The task is to find the biaxial strain in the (0001) plane at which BaCd2SeC (P3m1) has a mean nearest-neighbour distance of 2.567 Å, to within 0.001 Å. The calculations use PET-MAD-S 1.6+D3(BJ) in UPET 0.3.1. The data set covers the settings -1, 0, +1 and +2 % and no others.

We begin at -1 %, where the calculation gives 2.554 Å.

Because stretching a crystal usually moves its atoms apart, a result that is too low tells us which side to search on. The next run uses 0 % and gives 2.560 Å.

The last two results, joined by a straight line, reach the target at about +1.2 %. Taking the nearest available setting, +1 %, gives 2.567 Å.

This is within the tolerance, so the search ends here.